Finding the share of N replaced by O that gives ScN (rock salt) the wanted lattice parameter a

Using PBE in VASP, we search for the share of N replaced by O that gives ScN (rock salt) a lattice parameter a of 4.509 Å, within 0.001 Å. Only the settings 0, 3.7, 6.25 and 12.5 % were available for the calculations.

Starting with 3.7 %, we get 4.515 Å. That is too high, and one run does not tell us which way to go, so a second run follows at 12.5 %. It gives 4.509 Å. Since the result now agrees with the target within the tolerance, no further runs are needed.